For Mo4Te7Se (Cm), we searched for the biaxial strain in the (100) plane yielding a mean nearest-neighbour distance of 2.6623 Å within 0.0010 Å, with each run calculated at the r2SCAN+rVV10 level in VASP. Runs can be carried out only at -3.6, -2.4, -1.2 and 0 %, with no intermediate settings.

The search starts at -3.6 % with a result of 2.6554 Å. It is known that stretching a crystal usually moves its atoms apart. As the value reached so far is too low, the search moves to the side this points to, where -1.2 % gives 2.6691 Å. According to a linear estimate from the last two runs, the target is reached at about -2.4 %. At -2.4 %, the closest available setting, we find 2.6619 Å. The result lies close enough to 2.6623 Å to fall within the tolerance, and no further runs are needed.